**Locating the strain along [100] under uniaxial stress that yields a desired isotopically pure lattice thermal conductivity at 300 K for Al2GaN3 (I4/mmm)**

At which strain along [100] under uniaxial stress does the isotopically pure lattice thermal conductivity at 300 K of Al2GaN3 (I4/mmm) reach 22.43 W/(m K), within 0.40 W/(m K)? We answer this with PBEsol calculations in VASP. Only the settings 0, +1, +2 and +3 % are admissible for the calculations.

We start at 0 % and obtain 27.50 W/(m K).

The first run used a setting at one end of the available range and gave a value above the target, so only settings on one side remain. The next run, at +2 %, gives 22.42 W/(m K). This lies within the tolerance, and the search ends after two runs.